What share of N replaced by P brings Al3GaIn2N6 (P31m) to the wanted volume per atom

The task is to find the share of N replaced by P at which Al3GaIn2N6 (P31m) has a volume per atom of 15.62 Å³, to within 0.50 Å³. The volume per atom is calculated with SevenNet-0 in SevenNet. We are restricted to runs at 0, 33.3, 50, 83.3 and 100 %.

A first run is made at 50 %, and it gives 17.12 Å³. Too high so far. To learn which way the value moves, we make a second run at 0 %, which gives 12.54 Å³.

The linear estimate from the last two runs is about 34 %. The closest setting we can use is 33.3 %, and there the result is 15.27 Å³. This meets the target of 15.62 Å³ within the tolerance, and the search ends.